SnSeS (P3m1): matching a target strain normal to the plane by adjusting the biaxial strain in the (0001) plane

For SnSeS (P3m1), we look for the biaxial strain in the (0001) plane at which the strain normal to the plane comes to 1.5 % within 0.2 %. All runs use PBE+D3(BJ) and are done in VASP. Runs can be done at -1.6, -0.8, +0.8 and +1.6 %, but not at any setting in between or beyond.

The first run, at +1.6 %, gives -1.7 %. Physics helps here: a crystal that is stretched in a plane usually gets thinner across it. As the current value is too low, we move to +0.8 %. The result is -0.8 %. A linear estimate from the last two runs points to about -1.24 %. We use -1.6 %, the nearest setting we can run, and obtain 1.5 %. That falls close enough to 1.5 %, and the search is done.